# Which of the films that contain lead has the wanted work function

Which of 15 films that contain lead has a work function of 4.10 eV, within 0.05 eV? We answer this by calculating the work function with PBE in GPAW, one candidate after the other.

We start from the mean nearest-neighbour distance of the candidates, taken from earlier calculations and collected in the table below.

\begin{tabular}{lrrr}
\hline
candidate & crystal structure & film & mean nearest-neighbour distance (Å) \\
\hline
Li5Al9Pb6(100) & – & 10 Å, Pb at the surface & 2.77 \\
WPb2(0001) & P6\_222 & 7.6 Å & 2.91 \\
K2PbPCl(100) & Cmmm & 6.5 Å & 3.01 \\
LiPb(110) & CsCl type & 12.6 Å & 3.06 \\
Pb2PF(11-20) & R-3m & 6.2 Å & 2.64 \\
SiPbC2(11-20) & P3m1 & 8.5 Å & 2.00 \\
SrMnPbO4(001) & – & 12 Å, Pb at the surface & 2.11 \\
AuRhPb4(100) & I422 & 7.1 Å & 2.80 \\
BaAl2Pb2(100) & – & 9 Å, Pb at the surface & 2.91 \\
Pt3SnPb2(10-10) & – & 11 Å, Sn at the surface & 2.80 \\
SiGe2Pb(010) & Pmn2\_1 & 8.5 Å & 2.49 \\
CaZrGa2Pb2(010) & Amm2 & 8.7 Å & 2.90 \\
SiGePbC(11-20) & R3m & 5.8 Å & 2.09 \\
Hf2SiPb(100) & Pmn2\_1 & 4.0 Å & 2.76 \\
Pt3Pb2Sb(10-10) & – & 11 Å, Sb at the surface & 2.80 \\
\hline
\end{tabular}

Among films that contain lead, a larger mean nearest-neighbour distance has mostly gone with a smaller work function in earlier results, and the search uses this to choose the next candidate.

For the first candidate, AuRhPb4(100), the calculation gives 3.59 eV. The result is below the target. We move to a crystal with a smaller mean nearest-neighbour distance, SiGe2Pb(010) at 2.49 Å, and obtain 3.95 eV. Too low, so we choose a smaller mean nearest-neighbour distance. The next candidate is SrMnPbO4(001) (2.11 Å), which gives 4.10 eV. Since this matches 4.10 eV within the tolerance, the search ends with this crystal.